Aim: find the pressure at which TaC (rock salt) has a maximum zone-centre phonon frequency without LO shift of 562.31 cm⁻¹, within 2.00 cm⁻¹. The runs use PBEsol in the unnamed plane-wave code. For reference, the available settings are 0, 4, 8, 12 and 16 GPa, and no others.

Starting at 16 GPa, the result is 609.18 cm⁻¹.

As the opening run used the end-most setting and the result was too high, the search can only go one way from here. 12 GPa gave 598.27 cm⁻¹.

By a linear estimate the target sits at about -1.2 GPa, so the next run is at the nearest available setting, 0 GPa. Result: 562.53 cm⁻¹.

That is near enough to 562.31 cm⁻¹. Search finished after three runs.